Target for AlGa3P4 (Amm2): formation energy of −0.327 eV/atom, tolerance 0.008 eV/atom. The setting varied is share of Ga replaced by In. Calculations use PBE in the unnamed plane-wave code. We can compute at 0, 33.3, 66.7 and 100 %, and at no setting in between.

First run at 0 % gives −0.483 eV/atom. Run one sat at the edge of the available settings and came out too low. With one side left to search, 33.3 % is next. Result: −0.412 eV/atom. Straight-line estimate: 73 %. Next run at 66.7 %, the nearest available, returns −0.368 eV/atom. Drawing a line through the last two results gives about 98 %. At 100 % the result is −0.323 eV/atom. Close enough to the target of −0.327 eV/atom. Search finished.

For reference, the full sequence of runs is collected in the following table.

```
share replaced (%),formation energy (eV/atom)
0,-0.483
33.3,-0.412
66.7,-0.368
100,-0.323
```